Searching among films that contain scandium for a target density of states near the Fermi level

Among 12 films that contain scandium, one is sought with a density of states near the Fermi level of 0.458 states/eV per atom, within 0.020 states/eV per atom. Since each density of states near the Fermi level must be calculated with PBE in GPAW 26.7.0, the candidates are taken one by one.

The mean nearest-neighbour distance of each candidate is known from earlier calculations and is listed in the following table.

```
candidate,crystal structure,film,mean nearest-neighbour distance (Å)
ScZrHf2Si4(100),–,"11 Å, Sc at the surface",2.609
ScGa(110),CsCl type,14.2 Å,2.903
ScTaGe4(110),F222,4.5 Å,2.575
ScPt3(111),Cu3Au type,6.9 Å,2.798
Sc2AlAs3(001),Immm,5.7 Å,2.663
ScAgHg(100),–,"7 Å, Hg at the surface",2.910
Sc2BC2(110),I4/mmm,9.4 Å,1.775
ScBN2(100),C2/m,10.1 Å,1.647
Sc2Nb3C5(001),–,"11 Å, Sc at the surface",2.176
ScZnAlPd(110),F-43m,9.0 Å,2.674
Ba2ScAsC(11-20),P-6m2,8.3 Å,2.750
ScVGe4(110),F222,8.8 Å,2.575
```

For films that contain scandium, earlier results indicate that a larger mean nearest-neighbour distance mostly goes with a higher density of states near the Fermi level, and the choice of candidates is guided by this. We begin with Sc2AlAs3(001), which gives 0.530 states/eV per atom. Too high. We move to a smaller mean nearest-neighbour distance and take ScTaGe4(110), whose mean nearest-neighbour distance is 2.575 Å. The result is 0.475 states/eV per atom. Since this is within the tolerance, this crystal is the one that was looked for.